For MgO (rock salt), we search for the thickness of a film with (110) faces that brings the band gap to 2.08 eV within 0.01 eV. Each run is a PBE calculation in VASP. Only the settings 4.5, 9, 13.5 and 18 Å can be computed, and the search is restricted to these values.

At 18 Å, the first calculation gives 2.11 eV. Because the first run already sat at the end of the range and came out too high, every remaining setting lies on one side of it. We therefore continued with 9 Å and obtained 2.00 eV. Since the results at 9 Å and 18 Å bracket the target, the next run is at 13.5 Å, between the two. This gives 2.08 eV. Since this is within the tolerance, we stop here.